Determination of the strain along [0001] under uniaxial stress at which ZnSiS3 (R3c) reaches a target minimum direct gap

This search determines the strain along [0001] under uniaxial stress that brings the minimum direct gap of ZnSiS3 (R3c) to 0.313 eV, within 0.010 eV. Calculations use PBE+D3 and are performed in SIESTA 5.4.2. Structural relaxation was performed separately, with PBE. Runs are available only at the following settings: -1, 0, +1 and +2 %.

The initial calculation at 0 % yields 0.501 eV. Result too high. To establish the direction, the next run is at −1 %: 0.592 eV.

Assuming a linear dependence between the last two runs gives +2.1 %. The closest setting available, +2 %, yields 0.311 eV. This is within the tolerance, and the search ends.